**On locating a prescribed bulk modulus among crystals that contain magnesium**

It is asked which of 10 crystals that contain magnesium has a bulk modulus of 51 GPa, within 4 GPa. The bulk modulus is calculated with SevenNet-0 in SevenNet for one candidate at a time. The formation energy of each candidate is known from earlier calculations and is listed in the table below.

```
candidate,structure,formation energy (eV/atom)
Mg2Zn5CdO8,R3m,-1.6875
MgIn2O4,spinel,-1.9066
Mg3Sb2,P-3m1,-0.3345
Mg5SeS4,I4/mmm,-1.3684
MgZr2O5,Cmcm,-3.1871
CaMgTe4,P2_1/c,-0.7959
Mg4SiSnO8,C2/m,-2.4752
SrYbMg4Bi4,C2/m,-0.5499
CaMgCdO3,C2/m,-2.1660
Li4MgZnSiGeO8,Pm,-2.2673
```

The selection makes use of the observation, from earlier results for crystals that contain magnesium, that a higher formation energy is mostly accompanied by a lower bulk modulus. The calculation is first performed for SrYbMg4Bi4, yielding a bulk modulus of 29 GPa. Since the value falls short of the target, a candidate with a lower formation energy is chosen, namely Mg5SeS4 (-1.3684 eV/atom). The calculation yields 70 GPa. A straight line through the last two results places the target at a formation energy of about -0.9891 eV/atom. Of the candidates left, CaMgTe4 comes nearest, with -0.7959 eV/atom, and it gives 34 GPa. The search closes without a crystal being identified. From the values computed so far and from the guiding rule, a formation energy between -1.3684 eV/atom and -0.7959 eV/atom is indicated for the sought crystal. No candidate that remains untried lies within this range. The nearest value, 34 GPa, was found for CaMgTe4.